A target formation energy among crystals that contain gallium

Which of 12 crystals that contain gallium has a formation energy of -2.8858 eV/atom, within 0.0700 eV/atom? To find out, I calculated the formation energy with PBEsol in VASP for one candidate after another. Each candidate's mean nearest-neighbour distance is known from earlier calculations and is given in the following table.

| candidate | structure | mean nearest-neighbour distance (Å) |
|---|---|---|
| Al4GaHgSe8 | F-43m | 2.56 |
| ScGaIn2N4 | P3m1 | 2.05 |
| ZnAlGa3CdO8 | R3m | 1.97 |
| Ga3SbAsP | Imm2 | 2.46 |
| LuAl2GaO6 | Cm | 1.83 |
| Ga3InO6 | R3 | 1.96 |
| Ga5InAs6 | Pmm2 | 2.47 |
| AlGaIn2O6 | Imm2 | 1.86 |
| AlGaSb2N4 | P3m1 | 2.02 |
| ScGa2N3 | Cm | 1.97 |
| Ga2InAs3 | C222 | 2.49 |
| GaCo2NiN | P4/mmm | 2.00 |

For crystals that contain gallium, the earlier data suggest a pattern: the mean nearest-neighbour distance and the formation energy mostly rise together. So when I needed a higher formation energy, I looked at candidates with a larger mean nearest-neighbour distance. The first candidate was AlGaIn2O6. Its formation energy came out as -2.0137 eV/atom. Too high. I picked LuAl2GaO6 next, with a smaller mean nearest-neighbour distance of 1.83 Å, and obtained -2.8749 eV/atom. With this result within the tolerance, the search is over after two runs, and this is the crystal I was after.